The biaxial strain in the (001) plane at which MgF2 (rutile) reaches the mean nearest-neighbour distance I was after

For MgF2 (rutile), I searched for the biaxial strain in the (001) plane that sets its mean nearest-neighbour distance to 1.9546 Å, within 0.0030 Å, using r2SCAN in VASP. Only the following settings could be computed: -3, -2, -1 and 0 %.

I started at -3 % and got 1.9197 Å. So far the value was too low. It is well established that stretching a crystal usually moves its atoms apart, so the next setting to try was -2 %, and it gave 1.9365 Å. Drawing a straight line through the last two results, I expect the target near -0.9 %. I ran the closest available setting, -1 %, and got 1.9540 Å. That result lies within the tolerance, so three runs were all it took.